### Reaching a set strain normal to the plane in Ge3Pb (P-4m2) by varying the biaxial strain in the (110) plane

I looked for the biaxial strain in the (110) plane at which the strain normal to the plane of Ge3Pb (P-4m2) hits -0.940 % (tolerance 0.100 %), using PET-OMat-S in UPET. Runs are only available at -1, -0.5, +0.5 and +1 %.

At +0.5 % the result is -0.464 %.

A crystal that is stretched in a plane usually gets thinner across it. With the current value too high, that points to +1 %, and the run there gives -0.991 %.

That meets the target of -0.940 % within the tolerance, so no further runs are needed.